Here the goal is a formation energy of -0.59 eV/atom, to within 0.02 eV/atom, and the candidates are 12 crystals that contain aluminium. Using PBE in GPAW, we calculate them one at a time. From previous calculations, the candidates have these values of mean nearest-neighbour distance:

```json
[
  {"candidate": "AlGaAg2S4 (Ama2)", "mean nearest-neighbour distance (Å)": 2.327},
  {"candidate": "AlAu (P2_1/m)", "mean nearest-neighbour distance (Å)": 2.625},
  {"candidate": "Al2InBi2As (Cm)", "mean nearest-neighbour distance (Å)": 2.631},
  {"candidate": "V6AlP (Pm-3)", "mean nearest-neighbour distance (Å)": 2.376},
  {"candidate": "AlCuO2 (P6_3/mmc)", "mean nearest-neighbour distance (Å)": 1.902},
  {"candidate": "Nb6AlSiC4 (P-6m2)", "mean nearest-neighbour distance (Å)": 2.296},
  {"candidate": "AlGaAg2S4 (Aem2)", "mean nearest-neighbour distance (Å)": 2.325},
  {"candidate": "AlCuRh (Fmmm)", "mean nearest-neighbour distance (Å)": 2.523},
  {"candidate": "Al5InAs3P3 (P1)", "mean nearest-neighbour distance (Å)": 2.423},
  {"candidate": "AlInAs2 (P3m1)", "mean nearest-neighbour distance (Å)": 2.531},
  {"candidate": "ZrAl2 (cubic Laves)", "mean nearest-neighbour distance (Å)": 2.812},
  {"candidate": "AlGaInSb3 (P3m1)", "mean nearest-neighbour distance (Å)": 2.718}
]
```

Past results for crystals that contain aluminium point the way, since a larger mean nearest-neighbour distance in these crystals has mostly come with a higher formation energy.

The first candidate is AlGaAg2S4 (Ama2), with a formation energy of -0.55 eV/atom.

The result is above the target, so we turn to a crystal with a smaller mean nearest-neighbour distance, namely Nb6AlSiC4 (2.296 Å), which gives -0.63 eV/atom.

The value lies below the target. A crystal with a larger mean nearest-neighbour distance should help, so AlGaAg2S4 (Aem2) (2.325 Å) is next, giving -0.58 eV/atom.

That matches the target of -0.59 eV/atom, so this crystal is the one the search was after.